Search over biaxial strain in the (111) plane for a target mean nearest-neighbour distance of AlCo (CsCl type)

This section determines the biaxial strain in the (111) plane for which AlCo (CsCl type) has a mean nearest-neighbour distance of 2.4366 Å, with a tolerance of 0.0010 Å. The calculations were done with the unnamed plane-wave code at the r2SCAN level. Calculations are available only at the following settings: 0, +0.75, +1.5 and +2.25 %.

Run 1 at 0 % gives 2.4447 Å. Run 1 was made at an extreme setting. Its result exceeds the target, which leaves the settings on one side as the only candidates. +1.5 % follows and yields 2.4300 Å.

A straight line through the last two points meets the target at about +0.83 %, so the next run is at +0.75 %, the nearest available setting. It gives 2.4371 Å. This meets the target of 2.4366 Å within the tolerance, and the search stops here.